The mean nearest-neighbour distance of TiMoSiC (R3m) is to reach 2.2402 Å, within 0.0007 Å, by choice of the shear strain between [11-20] and [1-100]. Runs use r2SCAN in VASP. The settings open to calculation are 0, +1.2, +2.4 and +3.6 %, and no others.

First run at 0 %: 2.2450 Å.

The result of the first run, made at an end of the range, is too high. Only settings on one side are left, and +2.4 % comes next, giving 2.2354 Å.

A straight line through the last two runs reaches the target at about +1.2 %. The nearest available setting, +1.2 %, gives 2.2402 Å.

This is within the tolerance. The search is complete after three runs.